# The transverse strain of Nb2VNi (Ama2) as a function of strain along [010] under uniaxial stress: locating the target

The question for Nb2VNi (Ama2) is at which strain along [010] under uniaxial stress its transverse strain reaches 0.26 %, within 0.05 %. We are answering it with PBEsol calculations in the unnamed plane-wave code. For now, the set of settings we can run is limited to -1.6, -0.8, +0.8 and +1.6 %.

Starting from -1.6 %, we get 0.54 %. Our current value is too high, and a crystal that is stretched in one direction usually shrinks across it. That tells us which side to search, so the next setting was +0.8 %, giving -0.26 %. A straight line through the last two runs reaches the target at about -0.76 %. The nearest setting we can use is -0.8 %, which gives 0.27 %. With that inside the tolerance, we can stop. The search used three runs altogether.